## Share of Sc replaced by Ti as a route to a target Poisson's ratio in ScRu (CsCl type)

For ScRu (CsCl type), we seek the share of Sc replaced by Ti at which the Poisson's ratio comes to 0.3064 within 0.0020, using PBEsol calculations in Quantum ESPRESSO 7.5. Calculations are available only at 0, 25, 50, 75 and 100 %, so the answer must be chosen from these settings.

The first run, at 0 %, gives 0.3359. The opening run, at the outermost setting, returned a value that is too high. The remaining candidates all lie on one side of it, so 25 % follows, with a result of 0.3112. The last step went the right way but not far enough, so the next run goes further, to 50 %. It gives 0.3005. The search ends without a match. Neighbouring settings 25 % and 50 % give results on either side of 0.3064, neither within the tolerance. Of the two, 25 % comes closest with 0.3112. Interpolating linearly between them gives about 36 % for the target.

The table below lists all runs described above, in the order in which they were performed.

\begin{tabular}{lr}
\hline
share replaced (\%) & Poisson's ratio \\
\hline
0 & 0.3359 \\
25 & 0.3112 \\
50 & 0.3005 \\
\hline
\end{tabular}